Picking one of the crystals that contain hafnium by its band gap

This search covers 15 crystals that contain hafnium. The aim is a band gap of 3.73 eV, within 0.20 eV, calculated with PBE in GPAW, one crystal after another.

Below, the table gives each candidate with its mean nearest-neighbour distance from earlier calculations.

| candidate | structure | mean nearest-neighbour distance (Å) |
|---|---|---|
| HfTa2W4N7 | C2/m | 2.15 |
| BaHfAl2O6 | Imm2 | 2.01 |
| HfAg3 | Cu3Au type | 3.00 |
| Hf3Al2WC2 | P3m1 | 2.39 |
| Hf4AlGa | P4/nbm | 2.81 |
| HfNb2C3 | Immm | 2.25 |
| Sr3HfTi2O9 | P-3m1 | 2.14 |
| KScHf2O6 | P4/mmm | 2.19 |
| HfPbO3 | cubic perovskite | 2.26 |
| HfTaVC3 | C2/c | 2.18 |
| Hf2FeCuO6 | R3 | 2.05 |
| Ba2SrHfTi2O9 | Cmmm | 2.16 |
| CaHfAl2O6 | R32 | 1.95 |
| Hf2SiC | Pmmn | 2.35 |
| HfPbO3 | Amm2 | 2.12 |

Among crystals that contain hafnium, a larger mean nearest-neighbour distance mostly goes with a smaller band gap, according to earlier results. The search uses this to pick candidates.

We start with HfTaVC3 and get 0.00 eV. That is too low, so we move to a crystal with a smaller mean nearest-neighbour distance: CaHfAl2O6, at 1.95 Å. It gives 3.81 eV. This crystal is the one the search looks for, so it stops here.